We sought the strain along [100] under uniaxial stress at which the band gap of AlGa2Sb3 (Imm2) reaches 0.45 eV, within 0.01 eV. The band gap was calculated with PBE in SIESTA 5.4.2. The structures used here had been relaxed with PBEsol. Only -3, -2, -1 and 0 % are available as settings for the runs.

The run at 0 % gives 0.53 eV.
The result of the first run was too high. That run used a setting at the end of the range, so only one side was left to search. With -2 %, the value was 0.49 eV.
The value moved toward the target but did not reach it. The next run, at -3 %, gives 0.45 eV.
This lies within the tolerance, which ends the search after three runs.